Out of 9 crystals that contain beryllium, we want one whose formation energy comes to −0.2895 eV/atom, with a tolerance of 0.0300 eV/atom. The formation energy is computed with PBE in Quantum ESPRESSO, one candidate after another.

For each candidate, the mean nearest-neighbour distance is known from previous calculations:

```
candidate   structure  mean nearest-neighbour distance (Å)
Mg3BeO4            Cm                                1.822
BeFeNi2        P4/mmm                                2.323
Be2GaN2Cl       P-6m2                                1.915
BeCd2HgSe4         Pm                                2.467
Sc2BeP2Te       P-6m2                                2.373
TiBeB           P-6m2                                2.081
Be2AlN2Cl       P-6m2                                1.890
SrTiBePb2      P4/nmm                                2.856
Be3InSb2P       P-6m2                                2.389
```

Among crystals that contain beryllium, a larger mean nearest-neighbour distance mostly goes with a higher formation energy, according to earlier results. That helps us decide which candidate to try. The search begins with Mg3BeO4. Its formation energy is −2.5493 eV/atom. Too low. We pick SrTiBePb2, whose mean nearest-neighbour distance is larger at 2.856 Å, and obtain −0.0040 eV/atom. That is too high, so we move to a crystal with a smaller mean nearest-neighbour distance: BeCd2HgSe4, at 2.467 Å. It gives −0.5077 eV/atom. The search stops here with no hit. Judging from the results and the selection rule, the mean nearest-neighbour distance of the wanted crystal should lie between 2.467 Å and 2.856 Å, and no candidate left on the list has a mean nearest-neighbour distance in that window. For reference, the nearest value came from BeCd2HgSe4: −0.5077 eV/atom.